**Which of the crystals of two elements has the wanted elastic constant C11?**

The task is to find which of 9 crystals of two elements has an elastic constant C11 of 327.02 GPa, within 10.00 GPa. The elastic constant C11 is calculated one candidate at a time with r2SCAN+D3(BJ)-ATM in the unnamed plane-wave code. The table below lists the mean nearest-neighbour distance for each candidate, as known from earlier calculations.

\begin{tabular}{lr}
\hline
candidate & mean nearest-neighbour distance (Å) \\
\hline
Al2O3 (R-3c) & 1.85 \\
HfO2 (rutile) & 2.08 \\
InAs (zinc blende) & 2.63 \\
CdCl2 (R-3m) & 2.64 \\
IrO2 (rutile) & 1.96 \\
InSe (R3m) & 2.65 \\
AlP (wurtzite) & 2.36 \\
SnO2 (rutile) & 2.05 \\
GaTe (P6\_3/mmc) & 2.55 \\
\hline
\end{tabular}

A helpful pattern from earlier work on crystals of two elements is that those with a larger mean nearest-neighbour distance mostly have a lower elastic constant C11. We can use that to decide which candidate to try.

The first candidate is InSe, and its elastic constant C11 comes out at 70.19 GPa.

That is too low, so the next candidate should have a smaller mean nearest-neighbour distance: SnO2, with a mean nearest-neighbour distance of 2.05 Å. It gives 257.41 GPa.

The result is below the target. I therefore moved to a crystal with a smaller mean nearest-neighbour distance, namely Al2O3 (1.85 Å), which gives 506.21 GPa.

A linear estimate from the last two runs gives a mean nearest-neighbour distance of roughly 1.99 Å. The nearest crystal still available is IrO2 (1.96 Å), with a result of 341.10 GPa.

So the search ends here with no hit. It is worth seeing how that conclusion is reached. The results and the guiding rule together say the wanted crystal should have a mean nearest-neighbour distance between 1.96 Å and 2.05 Å, and when I checked the candidates we had not run yet, none of them fell between those values. The closest result was IrO2's, at 341.10 GPa.